Among 12 crystals that contain strontium, we look for a formation energy of −0.5676 eV/atom within 0.1000 eV/atom. Candidates are run one after another with PBEsol in GPAW. Below, each candidate is listed with its volume per atom from earlier calculations.

```json
[
  {"candidate": "Sr2HfSnO6 (P4/mmm)", "volume per atom (Å³)": 13.6},
  {"candidate": "SrHf2PbO6 (I-42m)", "volume per atom (Å³)": 13.7},
  {"candidate": "SrTiAl2O6 (I-42m)", "volume per atom (Å³)": 9.9},
  {"candidate": "Sr3Zr2HfO9 (Cmmm)", "volume per atom (Å³)": 14.0},
  {"candidate": "BaSrTi2O6 (Imm2)", "volume per atom (Å³)": 12.3},
  {"candidate": "Sr4GeBr4 (P-43m)", "volume per atom (Å³)": 39.8},
  {"candidate": "Sr3ReH7 (P6_3/mmc)", "volume per atom (Å³)": 15.0},
  {"candidate": "BaSrTi2O6 (Cm)", "volume per atom (Å³)": 12.3},
  {"candidate": "SrZn3Ga (I4mm)", "volume per atom (Å³)": 19.6},
  {"candidate": "SrCu4CS (P-6m2)", "volume per atom (Å³)": 16.7},
  {"candidate": "SrSn2As2 (R-3m)", "volume per atom (Å³)": 27.0},
  {"candidate": "SrLi2Ta2Se7 (I4/mmm)", "volume per atom (Å³)": 22.4}
]
```

Guiding the search is a trend seen earlier in crystals that contain strontium, whose members with a larger volume per atom mostly show a higher formation energy. A first run on BaSrTi2O6 (Imm2) yields −3.2033 eV/atom. With the result too low, we turn to SrSn2As2, which has a larger volume per atom (27.0 Å³). Result: −0.5604 eV/atom. Here the search ends, since this is the crystal that was looked for.